Our goal was a mean nearest-neighbour distance of 2.0914 Å, within 0.0004 Å, for MoN (WC type). The question was which thickness of a film with (11-20) faces gave this, and we found out by calculation with PBE in Quantum ESPRESSO. We restricted ourselves to 4.3, 5.7, 7.2 and 8.6 Å, because no calculations could be carried out at any other setting.

At 8.6 Å, the first calculation gave 2.1245 Å.
We had started at one end of the range, and the result there was already too high. Because no setting lay further out on that side, the search could only continue in the other direction. The next run used 7.2 Å and returned 2.1223 Å.
We had moved the right way but not far enough. The next run, further on at 5.7 Å, gave 2.0912 Å.
This was within the tolerance, so the search stopped here.